At which pressure does the mean nearest-neighbour distance of ZrTiO4 (R-3m) reach 2.068 Å, within 0.002 Å? We answered this with calculations using r2SCAN in VASP. Calculations are available only at 0, 5, 10 and 20 GPa, so the answer is limited to these settings.

A first calculation at 0 GPa yields 2.080 Å. The value so far is too high, and since pressure usually brings the atoms closer together, the next run moved to 5 GPa, which gave 2.069 Å. That is close enough to the target, 2.068 Å, and the search stops here after two runs.